**The strain along [100] under uniaxial stress at which ZrTi7N4 (Amm2) attains a given volume per atom**

For ZrTi7N4 (Amm2), the aim is a volume per atom of 12.53 Å³, within 0.01 Å³, by adjusting the strain along [100] under uniaxial stress. Each run is calculated with GFN1-xTB in tblite. No settings other than 0, +0.8, +1.6 and +2.4 % were accessible to the calculations.

A first calculation at +0.8 % gives 12.46 Å³. The result is too low, and because stretching a crystal usually gives it more volume, the search moves to +1.6 %, where the value is 12.49 Å³. Drawn through the last two runs, a straight line meets the target at about +2.67 %. The next run is at +2.4 %, the nearest setting, and gives 12.52 Å³. This lies within the tolerance, and the search ends after three runs.